Finding the biaxial strain in the (001) plane that gives AlAs (zinc blende) a target minimum direct gap

The question is at which biaxial strain in the (001) plane the minimum direct gap of AlAs (zinc blende) reaches 1.899 eV, within 0.010 eV. I answered it with PBE+D3(BJ) calculations in GPAW. Only the following settings are available for the runs: -1.5, -0.75, 0, +0.75 and +1.5 %.

At 0 % the result is 2.013 eV. Too high, but a single run doesn't show the trend. A second run at -1.5 % gives 2.076 eV.

Since the value got further from the target, the next run goes the opposite way, to +0.75 %. It gives 1.906 eV. The result is within the tolerance around the target, which ends the search after three runs.

For reference, here are all the runs described above, in the order they were made:

| strain (%) | minimum direct gap (eV) |
|---|---|
| 0 | 2.013 |
| -1.5 | 2.076 |
| 0.75 | 1.906 |